# B6AsP5 (Cm): setting the band gap by shear strain between [001] and [010]

The task is to find the shear strain between [001] and [010] at which the band gap of B6AsP5 (Cm) reaches 0.836 eV, within 0.020 eV. We answer this with PBEsol calculations in VASP. The available settings are 0, +1.12, +2.25 and +3.38 %. Nothing in between can be computed.

The first setting is 0 %, which gives 1.026 eV. The first run, at the outermost setting, gave a value that is too high. With that, the search can only move in one direction. Next comes +1.12 %, with a result of 0.941 eV. A straight line through the last two runs reaches the target at about +2.5 %. The nearest setting available is +2.25 %, which gives 0.836 eV. This is within the tolerance of the target, so the search stops here.